Using r2SCAN in VASP, I searched for the share of S replaced by Se at which Zr3HfS8 (C222) has a lattice parameter c of 7.41 Å, within 0.02 Å. Calculations are possible at 0, 25, 50, 87.5 and 100 % only, and at no other setting.

The first run, at 50 %, gives 7.36 Å. This is below the target. To learn which way to go, I made a second run at 100 % and obtained 7.53 Å. The target lies between the results at 50 % and 100 %, so I ran 87.5 %, which lies between them. It gives 7.42 Å. I accepted this value, since it lies within the tolerance, and made no further runs.

For reference, I give every run in the table below, in the order of calculation.

| share replaced (%) | c (Å) |
|---|---|
| 50 | 7.36 |
| 100 | 7.53 |
| 87.5 | 7.42 |